Searching tantalum-doped crystals that contain nitrogen for a wanted substitution energy

The task is to find, among 11 tantalum-doped crystals that contain nitrogen, a crystal whose substitution energy is -2.474 eV within 0.200 eV. The calculations use r2SCAN in VASP 6.6.1. They are done one candidate at a time.

The following table lists the change in volume per atom of the candidates. All values come from earlier calculations.

| candidate | crystal structure | defect | change in volume (%) |
|---|---|---|---|
| Nb2Cr2CN | P4mm | Ta-doped, cell of 24 atoms | -0.07 |
| Hf4CN | Cmmm | Ta-doped, cell of 24 atoms | -0.98 |
| Zr2HfN3 | P-3m1 | Ta-doped, cell of 24 atoms | -1.12 |
| ZrHf3N4 | P4/mmm | Ta-doped, cell of 32 atoms | -0.81 |
| Nb4Al2CN | P-3m1 | Ta-doped, cell of 32 atoms | -0.09 |
| WMo7N8 | Pmm2 | Ta-doped, cell of 32 atoms | 0.46 |
| V2CN | P4/mmm | Ta-doped, cell of 32 atoms | 2.03 |
| Mg3WN4 | Pmn2_1 | Ta-doped, cell of 32 atoms | 0.68 |
| W4MoN5 | P-6m2 | Ta-doped, cell of 40 atoms | 0.47 |
| Zr2NbC2N | P-3m1 | Ta-doped, cell of 24 atoms | -0.13 |
| W2MoN3 | P-6m2 | Ta-doped, cell of 24 atoms | 0.78 |

Among tantalum-doped crystals that contain nitrogen, a larger change in volume per atom mostly goes with a lower substitution energy. Earlier results show this. It guides which candidate to try next.

We calculate Ta-doped WMo7N8 first. Its substitution energy is -1.285 eV. The last result is too high. So the next candidate has a larger change in volume per atom: Ta-doped W2MoN3, at 0.78 %. It gives -2.562 eV. This is the crystal we were looking for. Its result matches the target, -2.474 eV.